The aim was to identify which of 8 selenium-doped crystals that contain sulfur had a substitution energy of 0.37 eV within 0.02 eV. Candidates were calculated one after the other with PBE+D3(BJ) in the unnamed plane-wave code. Earlier calculations had provided the change in volume per atom for every candidate, as summarised in the following table.

```
candidate   crystal structure                      defect  change in volume (%)
BiSb3Te4S2                R3m  Se-doped, cell of 30 atoms                  0.68
Zr3Te5S                  P3m1  Se-doped, cell of 36 atoms                 -0.43
Nb2WMoS8                 Pmm2  Se-doped, cell of 24 atoms                  0.88
WS2                       R3m  Se-doped, cell of 36 atoms                  0.65
TiPdMoS6                   Cm  Se-doped, cell of 45 atoms                  0.48
TiReMo2S8                Pmm2  Se-doped, cell of 24 atoms                  1.25
TaS3                   P2_1/m  Se-doped, cell of 48 atoms                  0.59
WMo3S8                   Pmm2  Se-doped, cell of 24 atoms                  0.94
```

For selenium-doped crystals that contain sulfur, earlier results indicated that the substitution energy was mostly higher when the change in volume per atom was larger. The choice of candidates followed this trend. The calculation for Se-doped TiReMo2S8, the first candidate, yielded 0.54 eV. As the result was too high, Se-doped Nb2WMoS8 followed, with a smaller change in volume per atom of 0.88 %. It gave 0.51 eV. The result exceeded the target, so a candidate with a smaller change in volume per atom was calculated next. For Se-doped BiSb3Te4S2, with 0.68 %, the result was 0.11 eV. The interval from 0.68 % to 0.88 % in change in volume per atom was indicated by the results and the search rule as the location of the wanted crystal. No untried candidate lay within it, so the search was closed. The closest computed value was that of Se-doped Nb2WMoS8, 0.51 eV.